We searched for the biaxial strain in the (100) plane that brought the mean nearest-neighbour distance of TiTaSi3Ge (C2) to 2.553 Å, within 0.003 Å, using PBE calculations in VASP. Runs were limited to -3.6, -2.4, -1.2 and 0 %, and the answer was sought among these settings only.

At 0 %, the first calculation gave 2.570 Å. Because stretching a crystal usually moves its atoms apart, a value that was too high pointed towards -1.2 %. The run at -1.2 % gave 2.554 Å. This met the requirement, and no further runs were made.